### Finding the share of P replaced by C that gives TaNbP2 (Pmm2) a chosen mean nearest-neighbour distance

The target is a mean nearest-neighbour distance of 2.305 Å for TaNbP2 (Pmm2), within 0.010 Å, and the variable to adjust is the share of P replaced by C. Each run was a calculation with PET-OMat-S in UPET. Only a fixed set of settings was available for the calculations, namely 0, 12.5, 62.5, 87.5 and 100 %, so the answer has to be one of these.

Starting at 87.5 % gives a value of 2.281 Å. This is too low. One result is not enough to tell which way to move, so a second run was done at 100 %, and it gives 2.273 Å. A linear estimate from the last two runs puts the target at roughly 50 %, so the next run was at 62.5 %, the closest setting available. It gives 2.311 Å. This lies close enough to the target of 2.305 Å, and the search was therefore stopped after three runs.